Determining the biaxial strain in the (111) plane needed for a given Fermi velocity of Nb (bcc)

Our question concerns Nb (bcc): for which biaxial strain in the (111) plane is its Fermi velocity equal to 5.72 ×10⁵ m/s, within a tolerance of 0.02 ×10⁵ m/s? We answer it by calculation, using the unnamed code with r2SCAN. In the present case, a calculation can be run at -2.4, -1.2, 0, +1.2 and +2.4 % only.

To begin with, we try 0 %, and the result is 5.86 ×10⁵ m/s.

This is too high. Since a single run does not tell us in which direction to go, we make a second run at +1.2 %, which gives 5.88 ×10⁵ m/s.

We moved in the wrong direction, so the next setting is -1.2 %, on the other side. There we find 5.73 ×10⁵ m/s.

The result meets the target of 5.72 ×10⁵ m/s within the tolerance, and no further runs are needed.